This report covers a search for the biaxial strain in the (001) plane that gives GaAs (zinc blende) a density of 5.04 g/cm³ within 0.01 g/cm³, based on PET-OMat-S calculations in UPET. Calculations are restricted to the settings -1.5, -0.75, 0, +0.75 and +1.5 %.

The initial calculation is made at -1.5 % and returns 5.13 g/cm³. Status: the value is too high. It is known that stretching a crystal usually lowers its density. Setting -0.75 % lies on the side this indicates, and its result is 5.09 g/cm³.

The last two runs, joined by a straight line, point to roughly +0.19 %. Run at 0 %: 5.04 g/cm³. This agrees with the target within tolerance, which ends the search.

Below is the complete list of runs, in the order in which they were performed.

| strain (%) | density (g/cm³) |
|---|---|
| -1.5 | 5.13 |
| -0.75 | 5.09 |
| 0 | 5.04 |